### Which of the crystals of three elements reaches a chosen density

Using r2SCAN in GPAW, we calculate the density of 9 crystals of three elements one after the other until one reaches 5.16 g/cm³ within 0.20 g/cm³. Before any calculation, we have the mean atomic mass of every candidate, as follows.

| candidate | structure | mean atomic mass (u) |
|---|---|---|
| YGaN2 | P3m1 | 46.7 |
| Pb5Se4S | Immm | 138.4 |
| YPt3B | Pm-3m | 137.0 |
| InBC | P6_3/mmc | 45.9 |
| SnPb2S3 | I4/mmm | 104.9 |
| CuAg2Sn | P3m1 | 99.5 |
| KCuP | P6_3/mmc | 44.5 |
| Sn2TeSe | P4/mmm | 111.0 |
| Na3YCl6 | R-3 | 37.1 |

For crystals of three elements, previous results indicate that mean atomic mass and density mostly rise together, so that a higher mean atomic mass points to a higher density. This serves as a guide in the search.

We begin with Na3YCl6, which gives 2.33 g/cm³. Too low a value calls for a higher mean atomic mass. With 46.7 u, YGaN2 fits, and its calculation yields 5.21 g/cm³. Here the result agrees with the target of 5.16 g/cm³, which identifies this crystal as the one sought.